For 16 crystals that contain zinc, PW91 calculations in Quantum ESPRESSO determine the band gap one crystal at a time until one matches 1.408 eV within 0.100 eV. The calculations start from structures already relaxed with PBEsol. The mean atomic mass is available in advance for every candidate and appears in the table below.

| candidate | structure | mean atomic mass (u) |
|---|---|---|
| Zn5TeSe3S | Imm2 | 72.35 |
| MgZnCd2Te4 | I-4 | 103.11 |
| ScZnAlO4 | R3m | 28.76 |
| ZnPdRuPb | P4mm | 120.02 |
| Zn3PbS4 | P3m1 | 66.45 |
| Zn7Se3S4 | R3m | 58.77 |
| CaZn2SbAs | P3m1 | 73.50 |
| YZnSi | P-62m | 60.79 |
| MgZnCd2Te2S2 | P1 | 79.23 |
| MgZn3S4 | P3m1 | 43.59 |
| Zn3Cd2S5 | R3m | 58.13 |
| MgZnSe2 | P3m1 | 61.91 |
| TiZn2SnO6 | R3 | 39.33 |
| Zn2HgSn | F-43m | 112.52 |
| ZnCuSe2 | R3m | 71.72 |
| ZnGa2O4 | spinel | 38.40 |

In earlier results, crystals that contain zinc whose mean atomic mass is higher mostly show a band gap that is smaller. The choice of candidates relies on this.

1. ZnGa2O4 comes first and gives a band gap of 2.601 eV.
2. Too high, so we choose Zn3PbS4, whose mean atomic mass is higher at 66.45 u. Its result is 0.747 eV.
3. A linear estimate through the last two results gives a mean atomic mass of about 56.45 u for the target. Zn3Cd2S5, at 58.13 u, comes closest among those left and yields 1.443 eV.

The answer is Zn3Cd2S5, which gives 1.443 eV and so meets the target.